The question was at which pressure the mean nearest-neighbour distance of HfTi2O6 (C222) would reach 1.8122 Å, within 0.0010 Å, and we answered it with PBE calculations in ABINIT. Only the settings 0, 1, 2 and 4 GPa are admissible for the calculations.

At 0 GPa, the starting point, the calculation gave 1.8322 Å.
At this point the value was too high. We knew that pressure usually brings the atoms closer together, so we moved to 1 GPa, which gave 1.8269 Å.
A straight line through the last two runs reached the target at about 3.8 GPa. The nearest setting available was 4 GPa, and it gave 1.8127 Å.
This result was close enough to the target of 1.8122 Å, and the search ended after three runs.